### Which of the crystals of space group P-3m1 has the wanted maximum zone-centre phonon frequency without LO shift

Using SevenNet-0 in SevenNet 0.13.0, we calculate the maximum zone-centre phonon frequency without LO shift of 9 crystals of space group P-3m1 one by one until one reaches 506 cm⁻¹, within 30 cm⁻¹.

The following table collects the mean nearest-neighbour distance of the candidates from earlier calculations.

```
candidate   mean nearest-neighbour distance (Å)
Ag3Bi2SbS6                                2.805
Mg2Au3                                    2.775
Sr3Sc2ZrO9                                2.237
Cu2Pt3                                    2.539
Na2CrCoO4                                 2.131
ZrGe3Sn2O9                                2.086
Co2IrSi6                                  2.314
LaAl2Pb2                                  3.022
LaLuAl2O6                                 1.953
```

For crystals of space group P-3m1, previous results suggest a simple guide: where the mean nearest-neighbour distance is larger, the maximum zone-centre phonon frequency without LO shift is mostly lower. The candidates are picked with this in mind.

We begin with LaAl2Pb2. Its maximum zone-centre phonon frequency without LO shift comes out as 223 cm⁻¹.

That is too low, so the next candidate has a smaller mean nearest-neighbour distance: Cu2Pt3, with 2.539 Å. It gives 214 cm⁻¹.

The rule of thumb fails for Cu2Pt3, whose result lies further from the target. Something besides the mean nearest-neighbour distance plays a part, and the search continues. Since the result lies below the target, we turn to a crystal with a smaller mean nearest-neighbour distance. This is Na2CrCoO4, at 2.131 Å, and it gives 506 cm⁻¹.

The search ends with this crystal, after three runs.